Which of 14 crystals that contain antimony has a maximum zone-centre phonon frequency without LO shift of 191.6 cm⁻¹, within 20.0 cm⁻¹? I calculate the maximum zone-centre phonon frequency without LO shift with PET-OMAD-S in UPET 0.3.1, one candidate at a time. The following list shows the mean atomic mass of all candidates, which is available before the search begins.

```
candidate          mean atomic mass (u)
Ga2In2SbP3 (Amm2)                 72.97
Ga3Sb4As2P5 (R3m)                 71.49
In4B2Sb2AsP3 (Cm)                 74.36
AlIn3Sb3P (P3m1)                  95.96
Al4Sb3As (Amm2)                   68.52
Ag6SbPS6 (R3)                     70.88
Al2SbP (P3m1)                     51.67
Al2BSb2As (P3m1)                  63.87
CdSnSbCl (Amm2)                   97.08
PtSb (NiAs type)                 158.42
AlIn2Sb2N (Imm2)                  85.69
SrOs4Sb12 (Im-3)                 135.86
VGe2Sb (R3m)                      79.49
Ga6Sb5P (Cm)                      88.18
```

Among crystals that contain antimony, a higher mean atomic mass mostly goes with a lower maximum zone-centre phonon frequency without LO shift, as earlier results show. This tells me which candidate to try.

1. For In4B2Sb2AsP3, the first crystal I calculate, the result is 761.9 cm⁻¹.
2. Since the value is too high, I choose a crystal with a higher mean atomic mass, namely PtSb at 158.42 u. Its result is 180.4 cm⁻¹.

This candidate is the one I wanted, found after two runs.